Searching crystals of space group P2/m for a target minimum direct gap

The question here is which of 14 crystals of space group P2/m has a minimum direct gap of 0.927 eV, to within 0.070 eV. We calculate the minimum direct gap for one candidate at a time with SCAN in VASP 6.6.1. For the structures, we used geometries relaxed with r2SCAN.

The following table lists the candidates together with their mean atomic mass, known beforehand.

```
candidate   mean atomic mass (u)
HfCd4SnO8                  62.49
ZrTi3O8                    30.23
Bi4S3O3                    98.01
Sc4S3O3                    32.40
HfGe4SnO8                  51.12
HfZn4SnO8                  49.05
Si3Sn                      50.74
Y6ScGaN8                   47.51
Si3SnO8                    27.58
ScAl2InN4                  33.72
ScAl2GaN4                  28.08
YScAl2N4                   30.48
AlIn3Cu4O8                 47.10
Y6ScInN8                   50.33
```

Earlier results for crystals of space group P2/m show that those with a higher mean atomic mass mostly have a smaller minimum direct gap, which guides the choice.

We start with Si3Sn, which gives 0.486 eV.

This is below the target, so we move to a crystal with a lower mean atomic mass, namely Y6ScGaN8 (47.51 u), which gives 0.758 eV.

Since the value is too low, a crystal with a lower mean atomic mass comes next. That is AlIn3Cu4O8, at 47.10 u, and it yields 0.890 eV.

This crystal is the one sought, which ends the search after three runs.